The aim is to find the share of Al replaced by Ga at which the lattice parameter a of AlN (wurtzite) reaches 3.1795 Å, within 0.0030 Å, using PBEsol calculations in VASP 6.6.1. At present, the calculations can be carried out at 0, 25, 50, 75 and 100 % only.

The search begins at 50 %, which gives 3.1460 Å. Next comes 100 %, because the value is too low and one run alone does not tell which way to go. This gives 3.1814 Å. That is close enough to 3.1795 Å, and the search stops after two runs. Exactly 3.1795 Å would correspond to about 97.3 %, interpolated between the runs.